**Finding the share of Ba replaced by Sr that gives Ba3Zr2SnO9 (Cmmm) a set lattice parameter a**

For Ba3Zr2SnO9 (Cmmm), we search for the share of Ba replaced by Sr that brings the lattice parameter a to 5.8445 Å. A result within 0.0040 Å counts as a match. The method is r2SCAN, and the program is the unnamed code. The runs are limited to 0, 33.3, 66.7 and 100 %.

We start at 100 %. The result is 5.8164 Å. The search started at one end of the range, and the result was too low. That leaves only the settings on one side. I chose 33.3 % for the next run. The result was 5.8796 Å. A straight line through the last two runs reaches the target at about 70 %. The nearest setting we can use is 66.7 %. It gives 5.8451 Å. This is within the tolerance, and the search is finished.